For Sn4Se3S5 (single layer), the share of Sn replaced by Ge is adjusted until the band gap comes to 0.52 eV, within 0.05 eV. The band gap is calculated with PBEsol in VASP 6.6.1. Runs are available only at 0, 25, 50 and 100 %.

The search starts at 50 %. The result is 0.35 eV.

The value is below the target. The direction is not yet known. A second run at 25 % gives 0.62 eV. No setting meets the target of 0.52 eV. The two neighbouring settings 25 % and 50 % give results on either side of it. Both miss the tolerance. The best available setting is 25 %, which gives 0.62 eV. Linear interpolation puts the target near 34 %.